Picking a crystal by its band gap among crystals of space group R3m that contain oxygen

We search 13 crystals of space group R3m that contain oxygen for a band gap of 5.212 eV, within 0.200 eV, calculating one candidate after another with r2SCAN in the unnamed plane-wave code.

We already have the formation energy for all candidates from earlier calculations. Here they are.

```
candidate	formation energy (eV/atom)
BaTa3O6	-2.372
ZnGaTlO4	-1.478
ZnSnO2	-1.219
ZnAl3GaCdO8	-2.562
Al2O3	-3.204
LiAgO	-0.891
TiWCO	-1.191
Mg3AlGaO6	-2.699
GaInGeO4	-1.535
ZrNbSn2O6	-2.313
Ba3TaNbO8	-3.198
MgCd3SiSnO8	-1.909
InGaZnO4	-1.877
```

Among crystals of space group R3m that contain oxygen, a higher formation energy has mostly gone with a smaller band gap in earlier results. That guides which candidate we try.

1. The first calculation, for GaInGeO4, gives a band gap of 1.570 eV.
2. That is too low, so the next pick has a lower formation energy: Mg3AlGaO6, at −2.699 eV/atom. It gives 3.780 eV.
3. Too low. We move to a lower formation energy and take Al2O3, with −3.204 eV/atom, which gives 5.066 eV.

That is close enough to 5.212 eV. This crystal is the answer, and the search took three runs.